Finding a crystal of the required formation energy among crystals that contain hafnium

Runs with PET-OMat-S in UPET 0.3.1 are made on 9 crystals that contain hafnium, one candidate at a time, to find one with a formation energy of -1.6090 eV/atom to within 0.0600 eV/atom.

Earlier calculations give the following values of volume per atom for the candidates.

| candidate | structure | volume per atom (Å³) |
|---|---|---|
| YZrHfTi | Cm | 23.5 |
| Hf3CN2 | Cmcm | 12.0 |
| Hf4AlN3 | P6_3/mmc | 13.8 |
| Zr4HfTi2WN8 | I4/mmm | 11.3 |
| HfCo6Si3Ge3 | P-6m2 | 12.6 |
| HfNbGa4 | Pmmm | 17.3 |
| Hf2MoSiN4 | P4mm | 10.9 |
| HfIrSi2 | Pmn2_1 | 15.3 |
| Hf2TiVN4 | P4mm | 10.7 |

For crystals that contain hafnium, earlier data show a higher formation energy mostly accompanying a larger volume per atom. That trend informs which candidate comes next.

Starting with HfCo6Si3Ge3: -0.4653 eV/atom. Above target, hence a candidate with a smaller volume per atom: Hf2TiVN4, with 10.7 Å³, giving -1.5899 eV/atom. This crystal is the one sought, and the search ends.